Out of 15 crystals that contain aluminium, we want the one with an effective electron mass of 0.9 mₑ within 0.1 mₑ. The effective electron mass comes from r2SCAN calculations in GPAW, done candidate by candidate. For each candidate, the band gap is known from earlier calculations and is given in the following table.

\begin{tabular}{lr}
\hline
candidate & band gap (eV) \\
\hline
CaAl2SnO6 (R32) & 1.70 \\
ScAl4InN6 (C2/m) & 2.94 \\
AlGa4Sb5 (Imm2) & 0.71 \\
Al2GaIn2SbAs4 (Cm) & 0.87 \\
AlBN2 (Pmc2\_1) & 4.77 \\
AlGa3P4 (P-43m) & 1.93 \\
AlCdS2Cl (P2/m) & 1.80 \\
YAl5N6 (P4/mmm) & 1.09 \\
YScAlN3 (Pm) & 1.00 \\
AlB2N3 (Cmc2\_1) & 5.03 \\
AlInO3 (P6\_3/mmc) & 3.05 \\
ScAlO3 (R3c) & 5.22 \\
Mg4ScAlO7 (P6\_3/mmc) & 4.30 \\
SrZrAl2O6 (P4/mmm) & 2.13 \\
YScAlN3 (C2/m) & 0.77 \\
\hline
\end{tabular}

Among crystals that contain aluminium, a larger band gap mostly goes with a larger effective electron mass, according to earlier results. This tells us where to look first.

We start with CaAl2SnO6, which gives 0.4 mₑ. Since we fell short, we look for a larger band gap. ScAl4InN6, at 2.94 eV, gives 0.6 mₑ. From the two latest results, a straight line gives a band gap of roughly 4.80 eV. Among those left, AlBN2 is nearest with 4.77 eV, and its result is 0.7 mₑ. The result is below the target. We move to a larger band gap and pick ScAlO3 (5.22 eV), which gives 3.3 mₑ. A linear estimate from the last two results points to a band gap of about 4.80 eV. The closest remaining candidate is AlB2N3, at 5.03 eV. It gives 0.8 mₑ. That meets the target of 0.9 mₑ within the tolerance, and the search stops here.